The strain along [010] under uniaxial stress at which the volume per atom of Ta3SbO10 (Pm) equals 14.27 Å³ within 0.01 Å³ is sought. Calculations are carried out with PET-OMat-S+D3(BJ) in UPET 0.3.1. Calculations can be performed only at 0, +0.75, +1.5 and +2.25 %.

A first calculation at +1.5 % yields 14.17 Å³. Because stretching a crystal usually gives it more volume and the current value is too low, +2.25 % is chosen for the next run. It yields 14.27 Å³. This result is accepted as within the tolerance, and the search is concluded.